**Target transverse strain of Ta2WB6 (R-3m): search over strain along [11-20] under uniaxial stress**

For Ta2WB6 (R-3m), the strain along [11-20] under uniaxial stress is to be found at which the transverse strain equals 0.3 % to within 0.1 %. The question is answered by calculations with MS-PBEl, using VASP 6.6.1. No settings other than -2, -1, +1 and +2 % were considered in the calculations.

The first run, at +1 %, gives -0.3 %.

The next run used -1 %, which gave 0.3 %. This setting was chosen on the side indicated by physics, since a crystal that is stretched in one direction usually shrinks across it and the preceding value was too low.

The deviation from the target is within the tolerance. The search was therefore closed.